### How the share of Sb replaced by As sets the volume per atom of Li3Sb (P6_3/mmc)

Our target is a volume per atom of 16.019 Å³ for Li3Sb (P6_3/mmc), within 0.200 Å³, and the setting to vary is the share of Sb replaced by As. Each run is an AM05 calculation in VASP. Only certain settings are open to the calculations here, namely 0, 33.3, 50, 83.3 and 100 %.

We begin at 33.3 %, which yields 18.393 Å³. That is too high, and a single run does not show which way to go, so a second is made at 83.3 %. It gives 16.580 Å³. Drawing a straight line through the two most recent results puts the target near 99 %. We run at 100 %, the closest setting on offer, and get 15.971 Å³. The result is within the tolerance, so the search finishes after three runs.